The search looked for a band gap of 1.857 eV, within 0.100 eV, among 13 crystals that contain zirconium. Each candidate was calculated in turn in Quantum ESPRESSO at the LDA level.

Earlier calculations had given the formation energy for each candidate, listed in the table below.

| candidate | formation energy (eV/atom) |
|---|---|
| SrZrFe2O6 (P4/mmm) | -2.4036 |
| ZrTiO4 (Pc) | -3.6338 |
| ZrSiC2 (R3m) | 0.0371 |
| ZrHfSiN3 (P3m1) | -1.5021 |
| ZrHfSiGeO8 (I-4m2) | -3.2582 |
| ZrNbN2 (P-6m2) | -1.8350 |
| BaZrO3 (cubic perovskite) | -3.6786 |
| ZrHfPb2S6 (Pmc2_1) | -1.2758 |
| SrZrSeO2 (P4/mmm) | -2.7764 |
| ZrHfN2 (R-3m) | -2.2016 |
| Sr2ZrTiO6 (P4/mmm) | -3.5854 |
| Zr6TiN7 (R-3m) | -2.1709 |
| ZrHf2C3 (P-3m1) | -0.9956 |

The search was guided by a trend seen earlier for crystals that contain zirconium: where the formation energy was higher, the band gap was mostly smaller.

The search began with ZrHf2C3, which gave 0.000 eV. Since the value fell short of the target, the next candidate was ZrHfN2, with a lower formation energy of -2.2016 eV/atom. Its result was 0.000 eV. The result was too low, so a crystal with a lower formation energy was taken next: Sr2ZrTiO6, whose formation energy is -3.5854 eV/atom. It gave 2.384 eV. Taking a linear estimate through the two latest results, the target corresponded to a formation energy of about -3.2795 eV/atom. ZrHfSiGeO8 came nearest with -3.2582 eV/atom and gave 4.973 eV. Contrary to the rule of thumb, ZrHfSiGeO8 gave a value further from the target. The formation energy alone did not decide the outcome. A candidate with a higher formation energy was needed because the result was too high. SrZrFe2O6, with -2.4036 eV/atom, gave 0.000 eV. From the last two results, a straight line gave a formation energy of about -2.7227 eV/atom for the target. SrZrSeO2, at -2.7764 eV/atom, was the nearest remaining crystal and gave 1.815 eV. This was the crystal sought, and the search ended after six runs.